The aim is to find the biaxial strain in the (010) plane at which the volume per atom of IrRu3O8 (Cmmm) reaches 10.75 Å³, within 0.03 Å³. This is determined by calculations with MACE-MPA-0 in MACE. Runs can be carried out at -2, -1, 0, +1 and +2 % only.

Starting at 0 %, the value obtained is 10.99 Å³. With the value too high, the relation that stretching a crystal usually gives it more volume determines the side on which to continue. The run at -2 % returns 10.73 Å³.

At -2 %, the value of 10.73 Å³ is sufficiently close to 10.75 Å³. In total, two runs were needed. The setting at which the value would equal 10.75 Å³ exactly is, by interpolation, about -1.85 %.